11 crystals that contain arsenic are candidates. Goal: density 6.6 g/cm³ within 0.1 g/cm³. The density of each is computed in turn with PBE+D3(BJ) in CP2K. The mean atomic mass of each candidate is already known:

\begin{tabular}{lr}
\hline
candidate & mean atomic mass (u) \\
\hline
B2SbAs (P-4m2) & 54.6 \\
GaIn4As3P2 (Imm2) & 81.6 \\
Ga3SbAs2 (I-4m2) & 80.1 \\
ZnGeAs2 (R3m) & 72.0 \\
Al2AsP (P4/mmm) & 40.0 \\
Al4SbAs2P (Cm) & 51.3 \\
GaInSbAs (R3m) & 95.3 \\
GaIn2AsP2 (Imm2) & 72.7 \\
Ga2In2AsP3 (R3m) & 67.1 \\
Sn4As3P (Pm-3m) & 91.3 \\
AlIn3As4 (R3m) & 83.9 \\
\hline
\end{tabular}

Earlier results for crystals that contain arsenic show that those with a higher mean atomic mass mostly have a higher density. This guides the choice of candidates. First candidate: Al2AsP. Its density is 3.9 g/cm³. The value is too low. Sn4As3P, with a higher mean atomic mass of 91.3 u, comes next and gives 6.5 g/cm³. With a target of 6.6 g/cm³, this crystal meets the criterion, and no further crystals are needed.